## Search over strain along [010] under uniaxial stress for the mean nearest-neighbour distance of Si3Ge2C (Imm2)

Search over strain along [010] under uniaxial stress for Si3Ge2C (Imm2). Target mean nearest-neighbour distance: 2.100 Å ± 0.001 Å. Method PBE, program GPAW 26.7.0. Only -2, -1, 0, +1 and +2 % are open for calculation.

First run at 0 % gives 2.095 Å. As stretching a crystal usually moves its atoms apart, a value that is too low calls for a step toward +2 %. That run gives 2.101 Å. That meets the target of 2.100 Å within tolerance. Search closed after two runs. For exactly 2.100 Å, interpolation gives about +1.67 %.